We sought the biaxial strain in its plane at which Hf3SeS5 (single layer) had a band gap of 0.861 eV, within 0.010 eV, and answered the question with PBEsol in GPAW 26.7.0. No settings other than -0.75, 0, +0.75 and +1.5 % could be used for the runs.

A first run was made at +1.5 %. It gave 1.155 eV. The first run used the extreme setting at one end of the available range, and its value was already too high. Only settings on one side of it could therefore bring the value down, and the next run used 0 %, which gave 0.966 eV. A straight line through the last two runs reached the target at about -0.83 %. The nearest available setting was -0.75 %, which gave 0.865 eV. This result met the target of 0.861 eV within the tolerance, which ended the search after three runs.